Finding the biaxial strain in the (001) plane that gives MnFe3B4 (Pm) a chosen strain normal to the plane

The aim is to find the biaxial strain in the (001) plane at which MnFe3B4 (Pm) has a strain normal to the plane of −1.6 %, to within 0.2 %. Each trial setting is calculated with PBEsol using GPAW 26.7.0. Runs are available at -2, -1, +1 and +2 % and at no other settings.

The first run, at +2 %, gives −2.2 %. The value obtained so far is too low. Since a crystal that is stretched in a plane usually gets thinner across it, the next run uses −1 %, which gives 1.1 %.

The linear estimate from the last two runs is about +1.5 %. The nearest setting we can use is +1 %, and it gives −1.1 %. The target of −1.6 % is bracketed by the results of the adjacent settings +1 % and +2 %, and neither result lies within the tolerance. This ends the search without a match. The best available is +1 %, with −1.1 %, while a straight line between the two results gives about +1.5 % as the setting that would reach the target.